### The biaxial strain in the (0001) plane at which BN (wurtzite) reaches a chosen density

At which biaxial strain in the (0001) plane does the density of BN (wurtzite) come to 3.391 g/cm³, within 0.005 g/cm³? This is determined here with GFN1-xTB calculations carried out in tblite. For this question, the available settings are 0, +0.5, +1 and +1.5 %. Runs at any setting in between cannot be made.

The first calculation, at +0.5 %, gives 3.456 g/cm³. Stretching a crystal usually lowers its density, as is known from physics. With the current value too high, this fixes the side on which the next setting lies, and +1 % was therefore run. Its result was 3.424 g/cm³.

Drawing a straight line through the last two runs places the target near +1.52 %. The closest setting that can be used is +1.5 %, and there the result is 3.393 g/cm³. With this result the target of 3.391 g/cm³ is met within the tolerance, and the search ends.